The aim was to find the biaxial strain in the (001) plane at which the volume per atom of GeO2 (rutile) reached 10.12 Å³, within 0.02 Å³. Calculations with RPBE in SIESTA 5.4.2 were used to answer this. The workflow allowed runs at -3, -2, -1 and 0 % and at no other settings.

At 0 %, the first run gave 10.25 Å³. Because stretching a crystal usually gives it more volume, a result that was too high indicated which side to search next. The workflow ran -2 % and obtained 9.97 Å³. Following a straight line through the last two points, the target was expected at about -0.9 %. The next run, at -1 %, gave 10.11 Å³. With the result within the tolerance around the target of 10.12 Å³, the search was complete after three runs.

The runs are tabulated below in the order in which they were performed.

```
strain (%)  volume per atom (Å³)
0                          10.25
-2                          9.97
-1                         10.11
```